Which pressure gives SiCO4 (Cmmm) a density of 4.527 g/cm³, within 0.020 g/cm³? Runs with LDA in Quantum ESPRESSO 7.5 settle it. The search is limited to 0, 5, 10, 15 and 20 GPa, as runs at other settings are not possible.

First run: 0 GPa, result 4.110 g/cm³. So far the result is too low. Because pressure raises the density, the search moves to 5 GPa, which gives 4.262 g/cm³.

A straight line through the two latest runs points to about 13.7 GPa. The run at 15 GPa, closest to it, gives 4.454 g/cm³. A linear estimate from the last two runs puts the target near 18.8 GPa. The closest setting, 20 GPa, gives 4.527 g/cm³. That result is close enough to 4.527 g/cm³. The search stops after four runs.